# Locating a prescribed shear modulus within crystals of space group C2/m that contain germanium

Target: a shear modulus of 63.03 GPa, within 2.00 GPa. Candidates: 9 crystals of space group C2/m that contain germanium. Method: LDA in CP2K 2026.2, one candidate per run. The table lists the volume per atom of every candidate, taken from earlier calculations.

```
candidate    volume per atom (Å³)
Ca6Ge2SO                    23.33
Ti2SiGe                     14.52
GeSn2Te2Se2                 26.92
Ge7TeSe6                    21.64
Si3Ge                       20.06
GeSeS                       20.12
GeSn2Se4                    24.75
Ge3SnTe4                    26.74
GeSn2Te4                    29.87
```

For crystals of space group C2/m that contain germanium, earlier results link a larger volume per atom to a lower shear modulus in most cases. Candidates are chosen with this in mind. The calculation for Ca6Ge2SO comes first and yields 23.53 GPa. Too low. A crystal with a smaller volume per atom is chosen, Ti2SiGe (14.52 Å³), and gives 62.29 GPa. With this result inside the tolerance, the crystal is identified and the search is complete after two runs.